Which of these 9 crystals that contain zinc has a band gap of 1.323 eV, within 0.050 eV? To find out, I calculate the band gap for one candidate at a time with r2SCAN in VASP. The crystal structures were relaxed beforehand with a different method, PBEsol.

The table below gives the known mean atomic mass of each candidate.

```
candidate            mean atomic mass (u)
CaZn5O6 (R3)                        38.58
ZnSe2C2 (Pc)                        49.47
ZnHgSe2 (P3m1)                     105.98
Ca2ZnN2 (I4/mmm)                    34.71
ZnCd3Te2SeS (Pm)                    96.11
MgZnHg3Te5 (Imm2)                  132.95
Zn2In2O5 (P6_3/mmc)                 48.93
Zn2Pb2TeSe3 (Pm)                   113.71
ZnSiO3 (Ibam)                       28.29
```

Among crystals that contain zinc, a higher mean atomic mass has mostly gone with a smaller band gap in earlier results. That helped decide which candidate to try.

I started with CaZn5O6, which gave 1.668 eV.

The result lies above the target. The next candidate was ZnSe2C2, with a higher mean atomic mass of 49.47 u, and it gave 0.000 eV.

The result lies below the target. The next candidate was Zn2In2O5, with a lower mean atomic mass of 48.93 u, and it gave 1.315 eV.

Since that is close enough to 1.323 eV, this crystal is the one the search was meant to find, and the search ends after three runs.